The task is to find the strain along [010] under uniaxial stress at which Al3InN4 (Cm) has a uniaxial stress of 7.513 GPa, to within 0.900 GPa. Calculations with PET-MAD-S 1.6, run in UPET, are used for this. Runs can be carried out at -3, -1.5, +1.5 and +3 %, and at no other setting.

The first run, at -1.5 %, gives -4.321 GPa.

The current value is too low, and more stretching needs more tensile stress. Accordingly, +1.5 % is chosen next. It gives 4.235 GPa.

From a linear estimate based on the last two runs, the target should be reached at roughly +2.6 %. The nearest available setting is +3 %, so the next run is made there. It gives 8.100 GPa.

The target is reached within the tolerance after three runs, and the search ends here.